For YFe2Ge2 (I4/mmm), which biaxial strain in the (001) plane brings the density of states near the Fermi level to 0.73 states/eV per atom, give or take 0.01 states/eV per atom? We find out by running MVS in VASP. For the structures, we relied on a prior relaxation with PBEsol. Calculations can be done at 0, +0.75, +1.5 and +2.25 % and at no other settings.

A first run at 0 % comes out at 0.67 states/eV per atom. We started at the edge of the range and landed too low. From here the search can only go one way, so we try +1.5 %. This gives 0.77 states/eV per atom. Drawing a straight line through the last two results, we expect the target at about +0.90 %. At +0.75 %, the nearest setting we can use, the result is 0.72 states/eV per atom. That meets the target, so we stop after three runs.